**Finding the biaxial strain in the (0001) plane that gives AlGa3O6 (R3) a wanted band gap**

Question: what biaxial strain in the (0001) plane gives AlGa3O6 (R3) a band gap of 4.3 eV, within 0.1 eV? Runs at several settings with HSE06@PBE in GPAW answer it. These values rest on structures relaxed earlier with PBE. The calculations are limited to -1, 0, +1 and +2 %, and no other settings are possible.

At 0 % the result is 4.7 eV.

The result lies above the target. To find the direction, a second point is calculated at -1 %. It gives 4.8 eV.

The last step went the wrong way, so the next run is at +2 %, on the other side. It gives 4.3 eV.

This is within the tolerance, so the search stops here.

For reference, here are the runs described above, listed in the order they were done.

| strain (%) | band gap (eV) |
|---|---|
| 0 | 4.7 |
| -1 | 4.8 |
| 2 | 4.3 |